## Finding the biaxial strain in the (0001) plane at which ZnO (wurtzite) reaches a chosen lattice thermal conductivity at 300 K

This part asks at which biaxial strain in the (0001) plane the lattice thermal conductivity at 300 K of ZnO (wurtzite) comes to 55.4 W/(m K), with a tolerance of 0.6 W/(m K). To answer this, calculations were run with PET-MAD-S 1.6 in UPET. Only a fixed set of settings is available for the runs, namely 0, +1.2, +2.4 and +3.6 %.

The first run, at +3.6 %, gives 43.6 W/(m K). Since the first result was too low and it came from the setting at the very end of the range, the search had to move in the only direction left. This led to +2.4 %, which gave 48.9 W/(m K). A linear estimate from the last two runs gives about +0.9 %. The next run is therefore made at +1.2 %, the nearest available setting, and gives 53.1 W/(m K). Following a straight line through the last two points, the target should be reached at about +0.5 %. At 0 %, the closest setting available, the result is 55.4 W/(m K). With this value inside the tolerance, the search is finished.

All of these runs are collected in the following table, in the order they were carried out.

| strain (%) | lattice thermal conductivity at 300 K (W/(m K)) |
|---|---|
| 3.6 | 43.6 |
| 2.4 | 48.9 |
| 1.2 | 53.1 |
| 0 | 55.4 |